This entry tracks the search for the pressure that brings the minimum direct gap of H4C5 (P2_1/c) to 3.03 eV, within 0.01 eV, using LDA calculations in SIESTA. Before these calculations, all structures had been relaxed with HSE06+D3. Runs exist for 0, 0.5, 1 and 1.5 GPa and for no other settings.

At 0 GPa, the first result is 3.16 eV. An extreme setting was tried first. The value there is too high. Only one direction is left open. Setting 0.5 GPa is run next. It yields 3.12 eV.

Going by a straight line through the last two runs, the target should be at about 1.63 GPa. Running at the nearest setting, 1.5 GPa, gives 3.04 eV. This is close enough to the target of 3.03 eV, and the search ends after three runs.

The table below lists every run from the text above, from first to last.

```
pressure (GPa)  minimum direct gap (eV)
0                                  3.16
0.5                                3.12
1.5                                3.04
```